# Tuning the in-plane stress of MgSe (zinc blende) through the biaxial strain in the (001) plane

The task is to find the biaxial strain in the (001) plane at which MgSe (zinc blende) has an in-plane stress of 1.05 GPa, within 0.10 GPa. Calculations with PBEsol, run in VASP 6.6.1, provide the answer. The available runs cover -3, -1.5, +1.5 and +3 % and nothing in between.

The search opens at -1.5 %, where the result is -0.66 GPa.

The value so far is too low. Since more stretching needs more tensile stress, the next setting to try is +1.5 %, which gives 0.56 GPa.

The last two results, joined by a straight line, suggest about +2.7 %. At +3 %, the nearest setting on offer, the value is 1.04 GPa.

With the target reached within the tolerance, no further runs are needed. In total the search took three runs.

All of the runs discussed above are gathered here in the order they were performed.

| strain (%) | in-plane stress (GPa) |
|---|---|
| -1.5 | -0.66 |
| 1.5 | 0.56 |
| 3 | 1.04 |